**Locating a target density of states near the Fermi level among crystals that contain molybdenum**

Which of 13 crystals that contain molybdenum has a density of states near the Fermi level of 0.54 states/eV per atom, within 0.02 states/eV per atom, was determined by calculating the density of states near the Fermi level of the candidates one by one with r2SCAN in the unnamed plane-wave code. Earlier calculations provide the mean nearest-neighbour distance for every candidate. These values are given below.

| candidate | structure | mean nearest-neighbour distance (Å) |
|---|---|---|
| NbMoSiC | P-6m2 | 2.284 |
| ZrMoC2 | P-6m2 | 2.220 |
| Mo3Sn | Pm-3n | 2.622 |
| Ti2RuMo | Heusler | 2.690 |
| WMo | Cmmm | 2.729 |
| Al3Mo | Cu3Au type | 2.774 |
| AgMo3 | Cmmm | 2.706 |
| GaMo2C | P6_3/mmc | 2.273 |
| TaW2Mo3 | P4/mmm | 2.741 |
| WMo3N4 | C2/m | 2.157 |
| TaMo | P4/nmm | 2.761 |
| MoSi2 | I4/mmm | 2.585 |
| ZrHfMo2Si4 | Pmm2 | 2.560 |

The choice of the next candidate was based on earlier results for crystals that contain molybdenum, according to which a larger mean nearest-neighbour distance is mostly accompanied by a higher density of states near the Fermi level.

For Ti2RuMo, the first candidate, the density of states near the Fermi level was calculated as 0.94 states/eV per atom. A crystal with a smaller mean nearest-neighbour distance was required, since the result was too high. For GaMo2C, with 2.273 Å, the calculation yielded 0.54 states/eV per atom. This crystal matches the target of 0.54 states/eV per atom within the tolerance and was accordingly taken as the result of the search.